I now ask what thickness of a film with (110) faces brings the surface energy of AlCo (CsCl type) to 2.462 J/m², allowing a tolerance of 0.006 J/m². To find out, I carried out a series of PBEsol calculations in the unnamed code. Calculations are available only at the following settings: 4, 6, 8 and 10 Å.

At 4 Å, the starting point, the result is 2.545 J/m². I began at one end of the range of settings, and the result there was too high. All remaining candidates lie on the opposite side, so the second run uses 6 Å. It gives 2.466 J/m². This meets the target of 2.462 J/m²: at 6 Å, the value is 2.466 J/m². The search took two runs.